**Dependence of the mean nearest-neighbour distance of AlCuSe2 (I-42d) on biaxial strain in the (100) plane**

This section determines the biaxial strain in the (100) plane for which the mean nearest-neighbour distance of AlCuSe2 (I-42d) is 2.3958 Å within 0.0010 Å. All runs use r2SCAN in the unnamed plane-wave code. Runs are available at -2, -1, 0, +1 and +2 % and at no intermediate or further settings.

A first run at 0 % results in 2.4082 Å.

The result so far is too high. Since stretching a crystal usually moves its atoms apart, the next run used -2 %, which gave 2.3962 Å. Since this is close enough to 2.3958 Å, the search is complete.